Selecting from crystals that contain sulfur by density

Among 12 crystals that contain sulfur, one with a density of 11.1 g/cm³ (tolerance 0.3 g/cm³) is sought. Each candidate is calculated separately, r2SCAN in VASP 6.6.1.

Each candidate's mean atomic mass is known in advance, as follows:

```
candidate          mean atomic mass (u)
SnS2 (CdI2 type)                     61
TaSeS (P3m1)                         97
H10SO4 (P1)                           7
Sb2S3 (Pnma)                         68
RuS3 (Cu3Au type)                    49
HgS3 (P4/mmm)                        74
Y2CoS4 (spinel)                      52
CdS (P4/mmm)                         72
PtS (P4_2/mmc)                      114
Zr3S (P6_322)                        76
WS (rock salt)                      108
Rb2BaS2 (P-3m1)                      74
```

In earlier results for crystals that contain sulfur, mean atomic mass and density mostly rise together: a higher mean atomic mass goes with a higher density. The next candidate is chosen on that basis.

First candidate: RuS3, density 5.5 g/cm³. The result is too low. Moving to a higher mean atomic mass, WS at 108 u gives 11.1 g/cm³. The result is close enough to 11.1 g/cm³, and the search ends with this crystal.